## Matching a target electron affinity among sheets that contain selenium

This search uses LDA in GPAW to calculate the electron affinity of 12 sheets that contain selenium, one at a time, until one comes to 4.93 eV within 0.05 eV. Structure relaxation was done separately, with PBE+D3(BJ), ahead of the calculations reported here. For every candidate, earlier calculations provide the band gap, listed below.

| candidate | form | band gap (eV) |
|---|---|---|
| BiSbSe2I2 | 2 layers | 1.32 |
| BiSbTeSe2 | turned 180°, Se over Sb | 0.51 |
| Zr2Se3S | single layer | 0.25 |
| GaInSeS | turned 180°, Se over a hollow | 0.92 |
| In3Se2S | single layer | 1.58 |
| SnSe2 | 4 layers | 0.43 |
| P2Se3 | 3 layers | 1.50 |
| WMoTeSe3 | 2 layers | 1.14 |
| WMoSe4 | 3 layers | 0.91 |
| BiSbSe3 | turned 180°, Se over Se | 0.41 |
| GeAsSe | 3 layers | 1.44 |
| Pt3Se4S2 | 2 layers | 0.31 |

Among sheets that contain selenium, a larger band gap has mostly gone with a smaller electron affinity in earlier results. That is used here to pick candidates. First up is SnSe2, which gives 5.62 eV. The result is above the target. Moving to a larger band gap, we try GaInSeS (0.92 eV), which gives 4.92 eV. This is the crystal we were looking for, found after two runs.